Among 9 films that contain indium, one with a surface energy of 2.03 J/m², within 0.06 J/m², is sought. Each candidate gets a separate PBE calculation in VASP.

For each candidate, the mean nearest-neighbour distance from earlier calculations is as follows:

\begin{tabular}{lrrr}
\hline
candidate & crystal structure & film & mean nearest-neighbour distance (Å) \\
\hline
AlIn4As4P(11-20) & R3m & 4.3 Å & 2.536 \\
GaIn2As2P(100) & I-4m2 & 4.2 Å & 2.490 \\
YIn2N3(001) & Immm & 5.0 Å & 2.345 \\
InCuO2(11-20) & P3m1 & 7.0 Å & 1.992 \\
Sc3In2N5(010) & Immm & 4.6 Å & 2.197 \\
Ga2InP3(110) & Cmc2\_1 & 7.8 Å & 2.366 \\
Sc4AlInN6(010) & Pmmn & 4.7 Å & 2.120 \\
Al2GaInN4(11-20) & P3m1 & 4.9 Å & 1.891 \\
Y2ScInN4(010) & Cm & 8.4 Å & 2.200 \\
\hline
\end{tabular}

In earlier results for films that contain indium, those with a larger mean nearest-neighbour distance mostly have a lower surface energy. The choice of candidate follows this trend. Candidate one is Sc4AlInN6(010), at 2.78 J/m². Too high, so the search moves to a larger mean nearest-neighbour distance and takes YIn2N3(001) (2.345 Å), which yields 1.91 J/m². A smaller mean nearest-neighbour distance should raise the result, so Y2ScInN4(010) (2.200 Å) follows and gives 2.01 J/m². This crystal is the one sought, and the search ends.